### Tuning the electron affinity of Sn2SeS (single layer) by strain along the line at right angles to a shortest lattice vector under uniaxial stress

Looking for the strain along the line at right angles to a shortest lattice vector under uniaxial stress that gives Sn2SeS (single layer) an electron affinity of 3.12 eV (within 0.01 eV). Using LAK in VASP. Before these runs, all structures were relaxed with PBE. We can compute at 0, +0.8, +1.6 and +3.2 % and at no other settings.

At 0 % the value is 3.04 eV. The value from the first run was too low. That run was already at an end of the available settings. So the search moves to the one side left. Next is +0.8 %, with 3.06 eV. From a straight line through the last two results: about +3.20 %. Nearest setting, +3.2 %, gives 3.12 eV. This is within the tolerance of the target. The search ends.